Goal: find the pressure at which H5C9SClO (P-1) has a volume per atom of 10.714 Å³, within 0.070 Å³. We use HSE06+D3 calculations in VASP 6.6.1. The data set covers 0, 0.5, 1 and 2 GPa and no other settings.

First run: at 0.5 GPa, 11.045 Å³.

The last value was too high. It is known that pressure lowers the volume per atom. The next run therefore uses 1 GPa, and the result is 10.687 Å³. This is within the tolerance. The search ends here.